Here we search 9 crystals of four elements for a longitudinal speed of sound of 7.1 km/s within 0.2 km/s. We run PET-OMat-S calculations in UPET, one candidate after the other.

Earlier calculations provide the volume per atom for all candidates, listed here.

```
candidate	structure	volume per atom (Å³)
BeFeNiSi	F-43m	9.81
CdCoIrSi	P4mm	14.04
AlGaInP3	Imm2	22.59
Hf4Cr2CN	P-3m1	15.65
HfTiCN	Pm	11.11
Sr2GaSbO6	Fm-3m	12.72
ScAl2GaN4	P3m1	11.89
ZnCd2HgSe4	Cm	28.44
ZnHg8Te6S3	P31m	32.67
```

Earlier results for crystals of four elements show that those with a larger volume per atom mostly have a lower longitudinal speed of sound. We use this to guide the choice.

For ZnHg8Te6S3, our first candidate, the calculation gives 2.8 km/s.

The result is below the target, so the next candidate should have a smaller volume per atom. We take CdCoIrSi, whose volume per atom is 14.04 Å³, and get 4.8 km/s.

That is too low, so we turn to a crystal with a smaller volume per atom: BeFeNiSi, with 9.81 Å³. It gives 7.5 km/s.

From the last two results, a straight line suggests a volume per atom of roughly 10.44 Å³. Among the candidates still open, HfTiCN is closest with 11.11 Å³. It gives 7.0 km/s.

That is within the tolerance, so this crystal is the one we wanted.